At which pressure does the density of MnNi (CsCl type) come to 8.8 g/cm³, within 0.1 g/cm³? I tried to answer this with MEAM calculations in LAMMPS 22 Jul 2025. Only the following settings could be computed: 0, 5, 10 and 15 GPa.

My first run, at 0 GPa, gives 8.1 g/cm³. So far the value was too low. It is well established that pressure raises the density, so the next setting to try was 5 GPa, and it gave 8.3 g/cm³. A straight line through the last two runs reaches the target at about 17.5 GPa. The nearest setting available is 15 GPa, and it gives 8.8 g/cm³. This falls within the tolerance, and I stopped there.